This section looks for the strain along [001] under uniaxial stress at which the minimum direct gap of La2LuAlO6 (C2/m) is 6.227 eV, within 0.008 eV. All runs use HSE06@PBE in GPAW 26.7.0. Before these calculations, all structures were relaxed with r2SCAN. Calculations can be carried out only at the following settings: -1.6, -0.8, 0, +0.8 and +1.6 %.

A first run at 0 % yields 6.186 eV.

Since the value is too low and a single run gives no direction, a second run follows at −0.8 %, giving 6.224 eV. That result lies within the tolerance, so the search stops here after two runs.